Mean nearest-neighbour distance of MgRuN2 (R3m) as a function of thickness of a film with (11-20) faces

The task is to find the thickness of a film with (11-20) faces at which the mean nearest-neighbour distance of MgRuN2 (R3m) reaches 1.8857 Å, within 0.0010 Å. SevenNet-l3i5 calculations in SevenNet provide the answer. The setup permits calculations at 4.9, 6.5, 8.2 and 9.8 Å and at no other settings.

The first run, at 4.9 Å, gives 1.8775 Å. Because the first run sits at an end of the range and falls short, the search continues on the one remaining side. Setting 6.5 Å follows and yields 1.8851 Å. That meets the target of 1.8857 Å within the tolerance, and the search stops.